This search targets a mean nearest-neighbour distance of 2.492 Å (within 0.001 Å) for AlNi (CsCl type), varying the biaxial strain in the (001) plane. All runs use r2SCAN in the unnamed plane-wave code. Runs can be performed at -1.5, -0.75, 0, +0.75 and +1.5 %, but not at any intermediate setting.

Starting at +0.75 %, we obtain 2.486 Å.

Given that stretching a crystal usually moves its atoms apart, we step from a result that is too low to +1.5 %. There we find 2.492 Å.

This lies within the tolerance, which completes the search.